Which biaxial strain in the (001) plane gives MgZnO2 (C2/m) a density of 5.40 g/cm³, allowing 0.01 g/cm³? The answer comes from calculations with PBEsol, run in the unnamed code. Runs can only be done at -1.5, 0, +1.5 and +3 %. Nothing in between is available.

A first run at 0 % gives a value of 5.30 g/cm³. So far the result is too low. It is known that stretching a crystal usually lowers its density. This points to −1.5 % as the next setting, and it gives 5.40 g/cm³. That is close enough to the target of 5.40 g/cm³, so the search stops here after two runs.